We want the biaxial strain in the (010) plane that brings the density of SiGe (Cm) to 3.873 g/cm³. A deviation of up to 0.009 g/cm³ is accepted. The runs use PBE, in GPAW. The available settings are -1.6, -0.8, 0, +0.8 and +1.6 %. No others can be run.

A first calculation at +1.6 % gives 3.691 g/cm³.

The current value is too low. It is known that stretching a crystal usually lowers its density. This points towards +0.8 %, which gives 3.738 g/cm³.

A linear estimate from the last two points puts the target near -1.50 %. We run at -1.6 %, the closest setting on offer, and get 3.879 g/cm³.

That lies within the tolerance. The search is complete after three runs.